## Looking through crystals with the rock-salt structure for a crystal with a given shear modulus

Using GPAW with WC, we go through 12 crystals with the rock-salt structure, one at a time, to find a shear modulus of 23 GPa within 3 GPa. Earlier work has given us the volume per atom for all candidates, shown in the following table.

| candidate | volume per atom (Å³) |
|---|---|
| CdO | 12.89 |
| SrTe | 36.08 |
| CeS | 22.18 |
| LaTe | 32.69 |
| TaGe | 17.70 |
| PbS | 25.62 |
| InN | 12.54 |
| GaN | 9.58 |
| ZnO | 9.71 |
| LaS | 24.57 |
| LiI | 25.96 |
| PbSe | 28.31 |

Earlier results for crystals with the rock-salt structure show that those with a larger volume per atom mostly have a lower shear modulus. We use this to guide the choice. First up is CeS. Its shear modulus is 51 GPa. That is too high, so the next candidate should have a larger volume per atom: PbSe, with 28.31 Å³. It gives 30 GPa. Drawing a straight line through the two latest results suggests a volume per atom of about 30.35 Å³. The closest remaining candidate is LaTe (32.69 Å³), which gives 24 GPa. That meets the target of 23 GPa, and this crystal is the one we were after.